We search 10 crystals of space group C2/m for a maximum zone-centre phonon frequency without LO shift of 673 cm⁻¹. The tolerance is 20 cm⁻¹. Candidates are calculated one at a time with r2SCAN in the unnamed code. Earlier calculations give the mean nearest-neighbour distance of each candidate. The table lists these values.

| candidate | mean nearest-neighbour distance (Å) |
|---|---|
| Y2ScAu3O6 | 2.0760 |
| AlWSe4 | 2.4506 |
| LaMg2TaO6 | 2.0081 |
| Ge3C | 1.9364 |
| CdSbS2Br | 2.6015 |
| YIn4N5 | 2.3022 |
| YNbO4 | 1.9688 |
| Ba2Nb2O7 | 1.9920 |
| MgZnO2 | 2.1078 |
| Mg2CdHg3O6 | 2.0269 |

We know something from earlier results. In crystals of space group C2/m, the maximum zone-centre phonon frequency without LO shift is mostly lower when the mean nearest-neighbour distance is larger. The search uses this.

1. Starting with MgZnO2, we obtain 593 cm⁻¹.
2. Below the target, so we move to a smaller mean nearest-neighbour distance. Mg2CdHg3O6 (2.0269 Å) yields 670 cm⁻¹.

This crystal is the one sought. The search took two runs.